### Finding a crystal with a chosen formation energy among crystals of space group I4/mmm

Which of 9 crystals of space group I4/mmm has a formation energy of -0.517 eV/atom, within 0.100 eV/atom? The formation energy is calculated for one candidate at a time with rSCAN in VASP. Earlier calculations give the volume per atom of each candidate, as listed below.

```
candidate  volume per atom (Å³)
NdAu2Ge2                   20.7
NdAu2Si2                   19.1
Hf2Ti3N5                   10.4
NdAu2Sn2                   24.5
ZrTa2C3                    11.7
BaRu2As2                   21.5
Hf3Ti2O10                  10.1
Hf3Nb2O10                  10.6
Sn3Te2S                    29.8
```

For crystals of space group I4/mmm, earlier results suggest that the formation energy is mostly higher where the volume per atom is larger. The choice of candidates follows this trend. The first candidate is ZrTa2C3, with a formation energy of -0.856 eV/atom. That is too low, so a crystal with a larger volume per atom comes next: NdAu2Si2, whose volume per atom is 19.1 Å³. It gives -0.648 eV/atom. A linear estimate places the target at a volume per atom of about 23.8 Å³. The nearest candidate still available is NdAu2Sn2, with 24.5 Å³, and its result is -0.559 eV/atom. With this result the target is met, and the search among the crystals is complete.